The task is to find a crystal with an ionisation energy of 5.578 eV, within 0.040 eV, among 11 films that contain tellurium. The ionisation energy of each candidate is computed separately with PW91 in GPAW 26.7.0. These calculations start from structures relaxed with PBE. From earlier calculations, the candidates have the following band gap:

```
candidate            crystal structure                     film  band gap (eV)
CdTe(10-10)                   wurtzite                    8.1 Å            1.4
PbTe(110)                    rock salt                   18.6 Å            0.8
K6Au6Ge3Te4Se8(010)                  –  10 Å, Te at the surface            1.3
Ge2SnTe2Se(11-20)                 P3m1                    8.4 Å            0.7
Mg2TeS(010)                         Cm                    4.3 Å            3.2
MgZnTe2(11-20)                    P3m1                    6.7 Å            2.3
MgZnCd2Te4(010)                     Cm                    4.6 Å            2.4
ZnCd3Te2Se2(010)                    Cm                   11.1 Å            1.3
SnPbTeS(11-20)                     R3m                    8.8 Å            1.0
Ge2SnTe2S(010)                      Cm                    8.4 Å            0.8
Pb3TeSe2(100)                     Immm                    8.9 Å            0.9
```

In earlier results for films that contain tellurium, crystals with a larger band gap mostly have a higher ionisation energy. This rule, which applies to films that contain tellurium, directs the search.

For Pb3TeSe2(100), the first candidate, the calculation gives 4.481 eV. The result falls short of the target. We therefore choose MgZnCd2Te4(010), whose band gap is larger (2.4 eV), and obtain 5.553 eV. This crystal is the one sought, and the search ends.